The question was which biaxial strain in the (001) plane brings the band gap of ZnHg2Te3 (C2) to 0.738 eV, give or take 0.007 eV. I answered it with PBE runs in GPAW. The calculations can only be done at -1, 0, +1 and +2 %, so those are the values to pick from.

The starting point was +2 %, which gave 0.753 eV.

The value from the first run was too high, and that run already used an extreme setting. So the search can only go one way. 0 % comes next and gives 0.677 eV.

The target sits between what 0 % and +2 % gave. A run at +1 %, between them, gave 0.736 eV.

This lies within the tolerance of the target. The search took three runs.

Between the runs, an interpolation puts exactly 0.738 eV near +1.12 %.

For reference, this is the full list of runs in the order they were done.

| strain (%) | band gap (eV) |
|---|---|
| 2 | 0.753 |
| 0 | 0.677 |
| 1 | 0.736 |